The pressure at which TiO2 (P4_2/mnm) reaches a given density

At what pressure does the density of TiO2 (P4_2/mnm) come to 4.428 g/cm³, within 0.010 g/cm³? This is answered by calculations with Buckingham, carried out in LAMMPS. Within this data set, results can only be looked up at 0, 3, 6 and 12 GPa.

The search starts at 0 GPa, where the result is 4.367 g/cm³.

We know that pressure raises the density. With the value so far too low, the next run is placed at 6 GPa. It gives 4.473 g/cm³.

Drawing a straight line through the last two results puts the target near 3.5 GPa. The closest setting that can be used is 3 GPa, and it gives 4.421 g/cm³.

The result is within the tolerance, so the search stops here.